Selecting a crystal by density of states near the Fermi level among crystals of space group P-3m1 that contain silicon

Of 9 crystals of space group P-3m1 that contain silicon, one with a density of states near the Fermi level of 0.29 states/eV per atom, within 0.01 states/eV per atom, is sought. Each candidate is calculated in turn with PBEsol in FLEUR. Structural relaxation was done separately, with r2SCAN.

Candidates and their known mean atomic mass:

| candidate | mean atomic mass (u) |
|---|---|
| RuMo2Si6 | 51.28 |
| SrAl2Si2 | 39.55 |
| Co2PdSi6 | 43.64 |
| Ni2RuSi6 | 43.00 |
| Co2RuSi6 | 43.05 |
| Co2PtSi6 | 53.50 |
| AlCo2Si2 | 40.20 |
| Co2NiSi6 | 38.34 |
| Ir2RuSi6 | 72.67 |

Trend for crystals of space group P-3m1 that contain silicon from earlier results: higher mean atomic mass, mostly higher density of states near the Fermi level. The candidates are chosen accordingly.

First, RuMo2Si6. Result: 0.54 states/eV per atom. Above the target, so the choice moves to a lower mean atomic mass. Co2NiSi6 (38.34 u) gives 0.22 states/eV per atom. The linear estimate for the mean atomic mass is about 41.17 u, and of the remaining candidates AlCo2Si2 comes nearest, with 40.20 u. It gives 0.29 states/eV per atom. The target is 0.29 states/eV per atom, and this crystal meets it. Total: three runs.